Using CP2K 2026.2 with PBE, we locate the strain along [0001] under uniaxial stress at which LaTa3Pb3O12 (R3m) reaches a minimum direct gap of 3.124 eV to within 0.006 eV. The geometries stem from an earlier relaxation at the PBEsol level. The available settings are limited to -1, 0, +1 and +2 %.

A first run at -1 % gives a value of 3.030 eV. Since the first run starts from the edge of the range and gives too low a value, the search can only move one way. The run with 0 % follows and gives 3.079 eV.

A linear estimate from the last two runs places the target near +0.9 %. We run the closest available setting, +1 %, and obtain 3.121 eV. This value is within the tolerance, which ends the search.